For 11 crystals that contain zirconium I look for a density of 6.79 g/cm³, allowing 0.20 g/cm³. The density is calculated in MACE with MACE-MPA-0, one candidate after another.

I list the candidates with their mean atomic mass, which is known in advance.

```
candidate   structure  mean atomic mass (u)
ZrSi2GeO8          Pm                  29.0
ZrAl           P4/mmm                  59.1
Zr2V3Ni          R-3m                  65.7
ZrWGe2O8         Cmm2                  45.7
ZrCd           P4/nmm                 101.8
ZrHf6TaN8        Fmm2                  90.9
ZrTiSi2Ge2       F222                  56.8
Zr4CN            Cmmm                  65.2
Zr3SiO8          Pmm2                  35.8
ZrHfPb2O6        I4/m                  78.0
ZrCoP2         P4/nmm                  53.0
```

In earlier results for crystals that contain zirconium, crystals with a higher mean atomic mass mostly had a higher density. I rely on this when picking the next candidate.

For ZrAl, the first candidate, the result is 5.09 g/cm³. To bring the value up I take ZrHfPb2O6, whose mean atomic mass of 78.0 u is higher. It yields 8.99 g/cm³. On a straight line through the last two results the target lies at a mean atomic mass of about 67.3 u, so I go to Zr2V3Ni, which comes nearest among the rest at 65.7 u. It yields 6.79 g/cm³. With 6.79 g/cm³, Zr2V3Ni meets the target of 6.79 g/cm³. The search took three runs.